Which biaxial strain in the (0001) plane gives YAgO2 (P6_3/mmc) a static permittivity of 12.02, to within 0.09? Runs with PBE in VASP settle the question. For this task, you pick your runs from 0, +1.2, +2.4 and +3.6 % and from nothing else.

The search begins at 0 %, which gives 11.00. The first value is too low, and the setting behind it already lies at the edge of the range. The remaining candidates all lie on one side, and +1.2 % comes next. It yields 11.41. The direction is right and the step too small. A run at +2.4 %, further on, gives 11.97. The value is within the tolerance, and the search ends after three runs.